At what biaxial strain in the (0001) plane is the volume per atom of AlP (wurtzite) equal to 19.579 Å³, within 0.040 Å³? revPBE+D3(BJ) calculations in VASP give the answer. Calculations can be done at -1, 0, +1 and +2 % and at no other setting.

A run at 0 % yields 19.891 Å³.

So far the result is too high. Because stretching a crystal usually gives it more volume, the search moves to -1 %, which gives 19.601 Å³.

Close enough to the target. Search finished after two runs.